# Biaxial strain in the (11-20) plane needed for a given band gap in ZnS (wurtzite)

Calculations with PBEsol, run in SIESTA 5.4.2, were used to find the biaxial strain in the (11-20) plane that brings the band gap of ZnS (wurtzite) to 1.934 eV, allowing a deviation of 0.030 eV. For this question the available runs cover -3, -1.5, 0, +1.5 and +3 % only.

A first calculation at +1.5 % returns 2.178 eV. The value lies above the target. With only one point it is unclear in which direction to move, so the next run is at 0 %. It gives 2.386 eV.

A linear estimate from the last two results puts the target near +3.3 %, so the next run is at +3 %, the closest setting available, and gives 1.946 eV. The result lies within the allowed deviation from the target, so the search ends after three runs.

All runs from the steps above are collected in the table below, kept in the order in which they were done.

```
strain (%)  band gap (eV)
1.5                 2.178
0                   2.386
3                   1.946
```